# Adjusting the biaxial strain in the (10-10) plane to obtain the required volume per atom in Al2SbP (R3m)

The question addressed here is which biaxial strain in the (10-10) plane gives Al2SbP (R3m) a volume per atom of 24.474 Å³, to within 0.020 Å³. Runs are carried out with PET-OMAD-S in UPET 0.3.1. Runs may be carried out at -1.5, -1, -0.5 and 0 %, and at no other settings.

Run one is made at −1 % and gives 24.179 Å³. The value so far is too low. Since stretching a crystal usually gives it more volume, the next setting lies on the side this indicates, and 0 % gives 24.472 Å³. That lies within tolerance of the target of 24.474 Å³, and the search stops after two runs.